We want the biaxial strain in the (001) plane at which the strain normal to the plane of AlF3 (ReO3 type) comes to 0.29 %, give or take 0.05 %, and we are finding it with r2SCAN in VASP 6.6.1. For now, the set of settings we can run is limited to -2, -1, +1 and +2 %.

First up is the run at +1 %, which gives -0.26 %.

Our current value is too low, and a crystal that is stretched in a plane usually gets thinner across it. That tells us which side to search, so the next setting was -1 %, giving 0.27 %.

We are now within the tolerance of the target, so no further runs are needed. In total the search took two runs.